At which biaxial strain in the (11-20) plane does the in-plane stress of Bi (R-3m) reach 0.74 GPa, within 0.09 GPa? We answer this with mBEEF calculations in VASP. The choice is limited to -1.6, -0.8, +0.8 and +1.6 %, the only settings at which runs can be made.

At +1.6 %, the first result is 0.95 GPa. The value is too high. Since more stretching needs more tensile stress, the next setting to try is +0.8 %, which gives 0.51 GPa. Neither +0.8 % nor +1.6 % lands within the tolerance, although their results lie on either side of 0.74 GPa. Of the two, +1.6 % comes closest, with 0.95 GPa. Linear interpolation suggests the target would be met at about +1.22 %.